### Finding the biaxial strain in the (0001) plane that gives YbMg2Sb2 (P-3m1) a desired density

Calculations with PBEsol in VASP 6.6.1 are used to determine the biaxial strain in the (0001) plane at which YbMg2Sb2 (P-3m1) reaches a density of 5.570 g/cm³, allowing a deviation of 0.010 g/cm³. Calculations are available only at -1.5, -0.75, 0, +0.75 and +1.5 %, so the answer can be given only in terms of these settings.

Starting at 0 %, the first run returns 5.631 g/cm³.

The present value is too high. Given that stretching a crystal usually lowers its density, the appropriate step is towards +1.5 %, and the run at that setting returned 5.521 g/cm³.

The last two runs, joined by a straight line, suggest that the target lies at about +0.83 %. The next run therefore uses +0.75 %, the nearest setting available, and gives 5.575 g/cm³.

Since this agrees with the target of 5.570 g/cm³ within the tolerance, no further runs are needed.

The table below summarises these runs, each listed in its place in the sequence of the work.

\begin{tabular}{lr}
\hline
strain (\%) & density (g/cm³) \\
\hline
0 & 5.631 \\
1.5 & 5.521 \\
0.75 & 5.575 \\
\hline
\end{tabular}